The following question is considered: at which pressure is a band gap of 3.460 eV obtained for LaAlO3 (cubic perovskite), within 0.005 eV? It is answered by calculations with PBEsol+D3 in SIESTA. The settings open to calculation are restricted to 0, 3, 6, 9 and 12 GPa.

The search is begun at 12 GPa, where 3.528 eV is obtained. The first run was made at the outermost setting available, and the value it gave lies above the target. Only settings on one side therefore remain, and the next run is made at 9 GPa, which gives 3.506 eV.

A straight line through the last two runs reaches the target at about 2.7 GPa. The nearest available setting is 3 GPa, which gives 3.460 eV. With this result the target of 3.460 eV is reached within the tolerance, and the search is ended.